This entry records a search among 9 films with (110) faces for one with an ionisation energy of 4.934 eV, within 0.040 eV. Candidates are calculated one after another with LDA, using Quantum ESPRESSO 7.5. All structures used here had previously been relaxed with PBE.

Earlier calculations give the following band gap for the candidates:

| candidate | crystal structure | film | band gap (eV) |
|---|---|---|---|
| Al3PN2(110) | Cmc2_1 | 5.0 Å | 1.9 |
| AgGaS2(110) | I-42d | 8.2 Å | 1.5 |
| InAs(110) | – | 9 Å, As at the surface | 0.7 |
| CdTe(110) | zinc blende | 11.7 Å | 1.1 |
| SiO2(110) | C222_1 | 13.2 Å | 1.5 |
| AlB2P3(110) | Cmc2_1 | 10.3 Å | 1.0 |
| CsTlI2(110) | – | 11 Å, Tl at the surface | 2.6 |
| PbSe(110) | rock salt | 17.6 Å | 0.7 |
| InN(110) | zinc blende | 3.6 Å | 1.1 |

Among films with (110) faces, a larger band gap has mostly gone with a higher ionisation energy in earlier results. The search uses this to pick the next candidate.

1. The search starts with InN(110), which gives 5.809 eV.
2. The value is above the target. The next candidate has a smaller band gap: PbSe(110), at 0.7 eV, which gives 4.952 eV.

That matches the target of 4.934 eV, and the search stops after two runs.